The task is to find the biaxial strain in the (100) plane that gives ZrTiO4 (Cmmm) a maximum zone-centre phonon frequency without LO shift of 771 cm⁻¹, to within 3 cm⁻¹. The runs use PBEsol in VASP. Calculations are available only at the following settings: -1.6, -0.8, 0, +0.8 and +1.6 %.

At 0 %, the result is 784 cm⁻¹.

The value is above the target, but the direction is not yet known, so we try +1.6 %. This gives 763 cm⁻¹.

Drawing a straight line through the last two results puts the target near +0.99 %. At the nearest setting, +0.8 %, the result is 773 cm⁻¹.

This lies within the tolerance of the target, so the search ends after three runs.